Which of 11 crystals of space group R3m has a band gap of 0.96 eV, within 0.05 eV? We calculate the band gap one candidate at a time with WC in GPAW 26.7.0. We relax the crystal structures with PBEsol before these calculations.

The table below lists the mean atomic mass of each candidate, which is already known.

\begin{tabular}{lr}
\hline
candidate & mean atomic mass (u) \\
\hline
VMoC & 53.0 \\
NaAsTeSe & 76.1 \\
ZrSiC2 & 35.8 \\
TiGeSn2O8 & 40.5 \\
HfSiC2 & 57.6 \\
Si3Ge & 39.2 \\
ScFeSb2O6 & 44.0 \\
LaYCO & 64.0 \\
BiSbTe3 & 142.7 \\
HgCdTe2 & 142.1 \\
TiSiC2 & 25.0 \\
\hline
\end{tabular}

The choice follows a trend from earlier results for crystals of space group R3m: where the mean atomic mass is higher, the band gap is mostly smaller.

1. The first candidate is ScFeSb2O6, and its band gap comes out at 0.85 eV.
2. The result is too low, so we move to a crystal with a lower mean atomic mass: Si3Ge, with 39.2 u. It gives 0.43 eV.
3. Si3Ge does not follow the rule of thumb: its result moves away from the target. Other factors besides mean atomic mass play a part, and we keep searching. We are below the target and move to a lower mean atomic mass: TiSiC2, at 25.0 u, yields 1.24 eV.
4. A linear estimate from the last two results suggests a mean atomic mass of roughly 29.9 u. The closest remaining candidate is ZrSiC2, with 35.8 u, whose calculation yielded 0.94 eV.

This is the crystal in question, and the search ends after four runs.